In this part I wanted to find out at which biaxial strain in the (0001) plane the strain normal to the plane of GaAlN2 (R-3m) reaches 0.527 %, within 0.050 %. To answer this I ran calculations with PBEsol in VASP. The settings available to me were -2, -1, +1 and +2 %, and no others.

At +1 %, where I began, the value came out as -0.259 %. Because a crystal that is stretched in a plane usually gets thinner across it, and my value was too low, I tried -1 % next and obtained 0.266 %.

I drew a straight line through my last two results, which crosses the target near -2.0 %. The nearest setting available was -2 %, giving 0.541 %. That is close enough to the target of 0.527 %, and the search ended after three runs.